Screening of crystals of space group I-4 that contain sulfur for a set band gap

The aim is to find, among 13 crystals of space group I-4 that contain sulfur, one with a band gap of 3.7 eV, within 0.1 eV. Candidates are calculated one at a time with mBJ in VASP 6.6.1. Structures used here come from an earlier relaxation with PBEsol. The table lists the mean atomic mass of each candidate, which is already known.

| candidate | mean atomic mass (u) |
|---|---|
| AlGaCdS4 | 48 |
| InCdSbS4 | 68 |
| MgAg2GeS4 | 55 |
| AlCdSbS4 | 56 |
| ScCdSbS4 | 58 |
| LiZnPS4 | 33 |
| LiIn2AgS4 | 59 |
| SiSnS4 | 46 |
| BeSO4 | 18 |
| SnPbS4 | 76 |
| GaInCu2S4 | 55 |
| Cu2ZnSnS4 | 55 |
| GaCdSbS4 | 62 |

For crystals of space group I-4 that contain sulfur, earlier results indicate that the band gap is mostly smaller where the mean atomic mass is higher, which informs the choice of candidate. The search begins with AlCdSbS4, which gives 1.4 eV. SiSnS4 follows, as its mean atomic mass of 46 u is lower and the last result was too low. The result is 2.9 eV. Since the result is too low, LiZnPS4 is chosen for its lower mean atomic mass (33 u). It gives 3.6 eV. Here the result falls within the tolerance, identifying this crystal as the one looked for.